### A search through crystals of space group Pm for a specific density

We have 10 crystals of space group Pm and want the one whose density is 4.541 g/cm³, give or take 0.100 g/cm³. Each candidate is calculated separately with PET-MAD-S 1.6 in UPET.

Here are the candidates with their mean atomic mass, which is known beforehand.

```
candidate,mean atomic mass (u)
AlGa7Sb2As5P,72.8
GaIn5Sb3As2P,99.2
Si5SnN8,26.5
Y2GaBAs4,69.8
Zr2As3S12N,44.8
GaInSbAs,95.3
YAlGa2N4,38.9
Al2Ga4Sb2PN3,54.1
Si7Sn,39.4
AlGaInAs2P,65.4
```

For crystals of space group Pm, previous results suggest that the mean atomic mass and the density tend to rise together. So a candidate with a higher mean atomic mass is likely to have a higher density as well.

1. I started with Si5SnN8, which gives 3.897 g/cm³.
2. We are below the target, so I chose Zr2As3S12N, which has a higher mean atomic mass (44.8 u). The calculation gives 2.953 g/cm³.
3. That goes against the rule of thumb: Zr2As3S12N is further from the target, so the mean atomic mass alone doesn't decide it. We are below the target, so I chose AlGa7Sb2As5P, which has a higher mean atomic mass (72.8 u). The calculation gives 5.049 g/cm³.
4. The linear estimate through the last two runs is a mean atomic mass near 66.0 u. The best match left is AlGaInAs2P, with 65.4 u, giving 4.566 g/cm³.

So this crystal is the one, found after four runs.